## Finding the pressure that gives HgS (zinc blende) the wanted Debye temperature

For HgS (zinc blende), I'm looking for the pressure that gives a Debye temperature of 160.87 K ± 0.80 K, using PBEsol in VASP. For this check, the available settings are 0, 1, 2 and 3 GPa, so the answer has to come from one of those.

First run at 0 GPa: 165.33 K. The value from the first run is too high, and that run used the end setting of the range. So the only settings worth trying are on the opposite side. With 2 GPa the result is 155.63 K.

A straight line through the last two runs reaches the target at about 0.9 GPa. The nearest available setting is 1 GPa, which gives 160.64 K. Close enough to the target of 160.87 K. Done after three runs.

For reference, these are all the runs from this search, in the order they were carried out.

| pressure (GPa) | elastic Debye temperature (K) |
|---|---|
| 0 | 165.33 |
| 2 | 155.63 |
| 1 | 160.64 |